This brief seeks the biaxial strain in the (001) plane that brings the volume per atom of SrTiO3 (I4/mcm) to 11.696 Å³ within 0.020 Å³, using MACE-MPA-0+D3(BJ) in MACE 0.3.16. Runs can be performed only at -3, -2, -1 and 0 %.

The search starts at -3 %, which gives 11.566 Å³. Current value: too low. As stretching a crystal usually gives it more volume, the search turns to -1 %, which returns 11.852 Å³. A linear estimate from the last two runs puts the target near -2.1 %. The closest setting available, -2 %, gives 11.707 Å³. This is within the tolerance, so the search ends.